The aim is to find the biaxial strain in the (0001) plane at which the strain normal to the plane of MnNiP (P-62m) reaches 2.30 %, to within 0.20 %. This is answered with PET-OMat-S calculations in UPET 0.3.1. The available runs are restricted to -1.6, -0.8, +0.8 and +1.6 %.

Run one is made at +0.8 % and gives -0.75 %. The value so far is too low. Since a crystal that is stretched in a plane usually gets thinner across it, the next setting lies on the side this indicates, and -0.8 % gives 1.39 %. A straight line through the last two runs reaches the target at about -1.48 %. The nearest available setting is -1.6 %, which gives 2.26 %. That lies within tolerance of the target of 2.30 %, and the search stops after three runs.